## Finding the biaxial strain in the (001) plane that gives AlRu (CsCl type) a chosen volume per atom

PBE calculations in ABINIT 10.8.3 are used to find the biaxial strain in the (001) plane at which the volume per atom of AlRu (CsCl type) equals 13.576 Å³ to within 0.040 Å³. Runs are available at -3, -1.5, 0, +1.5 and +3 % and at no other settings.

A first calculation at +3 % returns 14.033 Å³. The value obtained so far is too high. Since stretching a crystal usually gives it more volume, the next run uses +1.5 %, which gives 13.795 Å³. A straight line through the last two runs reaches the target at about +0.1 %. The nearest available setting is 0 %, which gives 13.571 Å³. The result is close enough to the target of 13.576 Å³, and no further runs are needed.